For GaSe (R3m), which share of Se replaced by S brings the volume per atom to 22.196 Å³, give or take 0.100 Å³? We find out by running HSE06+D3(BJ) in the unnamed code. Calculations can be done at 0, 25, 50, 75 and 100 % and at no other settings.

We start at 75 % and get 21.498 Å³. The value is too low, and one run alone does not show the direction, so we add a run at 25 %. Result: 22.872 Å³. Going by a straight line through the two latest runs, the target sits at about 50 %. We run at 50 % and obtain 22.198 Å³. That is within the tolerance, so the search ends here after three runs.